Which of 11 crystals that contain sulfur has an isotopically pure lattice thermal conductivity at 300 K of 11.46 W/(m K), within 0.50 W/(m K)? To answer this, candidates are calculated one after another using r2SCAN in the unnamed plane-wave code. The candidates, with their previously known mean atomic masses, are these:

```
candidate           mean atomic mass (u)
ZnCu2GeS4 (I-4)                    49.17
Cd4TeS3 (P-43m)                    84.18
Mg2CdSeS2 (Cmc2_1)                 50.69
MgCdS2 (I-42d)                     50.21
MgZnS2 (I-42d)                     38.45
Al4CdAs4S (R3m)                    55.21
ZnCd2SeS2 (Imm2)                   72.22
Zn3Cd3Se2S4 (P3m1)                 68.30
MgHgS2 (I-42d)                     72.25
CdZnS2 (I-42d)                     60.48
Zn2SO (Pmc2_1)                     44.70
```

Earlier results for crystals that contain sulfur show that those with a higher mean atomic mass mostly have a lower isotopically pure lattice thermal conductivity at 300 K, and this guides the choice of candidates.

Zn3Cd3Se2S4 is taken first, and its isotopically pure lattice thermal conductivity at 300 K is 8.03 W/(m K).

The value falls short of the target, so the next candidate should have a lower mean atomic mass. CdZnS2, at 60.48 u, gives 11.18 W/(m K).

The result is within tolerance of the target, which identifies this as the crystal sought.